For CoNiRuSi6 (P3m1), which biaxial strain in the (0001) plane gives a mean nearest-neighbour distance of 2.3432 Å, within 0.0009 Å? We answer this with calculations in MACE, using MACE-MPA-0. Only the settings -1.5, -0.75, 0, +0.75 and +1.5 % are available for calculation.

At 0 %, the starting point, the result is 2.3386 Å. As things stand the result is too low. We know that stretching a crystal usually moves its atoms apart, and this points towards +1.5 %. That setting gives 2.3491 Å. A linear estimate from the last two runs puts the target at roughly +0.66 %. We therefore run at +0.75 %, the closest available setting, and obtain 2.3435 Å. Since this is close enough to 2.3432 Å, the search ends at this point.